Searching crystals of space group P4/mmm for a wanted longitudinal speed of sound

Here we have 8 crystals of space group P4/mmm, and we want the one whose longitudinal speed of sound is 4.0 km/s, give or take 0.1 km/s. The longitudinal speed of sound of each candidate gets calculated with PET-OMat-S in UPET, one after the other. The table below lists the mean nearest-neighbour distance of each candidate, known from earlier calculations.

| candidate | mean nearest-neighbour distance (Å) |
|---|---|
| GeSnTeS | 2.943 |
| Fe6CoNi | 2.461 |
| Fe5Pd4Pt | 2.685 |
| Pb4TeSe2S | 3.047 |
| AuPd | 2.849 |
| Mn9Ni2Pt | 2.513 |
| FeRu6Sb | 2.640 |
| Mn6Co2CN | 2.053 |

Going by earlier results for crystals of space group P4/mmm, those whose mean nearest-neighbour distance is larger mostly have a longitudinal speed of sound that is lower. That steers the next pick.

1. The search opens with Mn9Ni2Pt, with a longitudinal speed of sound of 5.4 km/s.
2. The result exceeds the target, and the search turns to a larger mean nearest-neighbour distance. The choice is GeSnTeS, at 2.943 Å, which yields 4.0 km/s.

Finally, GeSnTeS comes out at 4.0 km/s, close enough to 4.0 km/s, and we stop after two runs.